Searching over the biaxial strain in the (001) plane for a wanted minimum optical phonon frequency in TiO2 (P4_2/mnm)

We look for the biaxial strain in the (001) plane that brings the minimum optical phonon frequency of TiO2 (P4_2/mnm) to 98.6 cm⁻¹ (tolerance 2.0 cm⁻¹), calculating with r2SCAN in VASP 6.6.1. The choice is limited to -1.5, -0.75, 0, +0.75 and +1.5 %. Settings in between can't be run.

A first run at 0 % comes out at 101.9 cm⁻¹.

The value is above the target. To see which way the setting acts, we try +0.75 % and get 97.3 cm⁻¹.

That is within the tolerance, so the search stops here.

An interpolation between the runs suggests that 98.6 cm⁻¹ is hit exactly at about +0.538 %.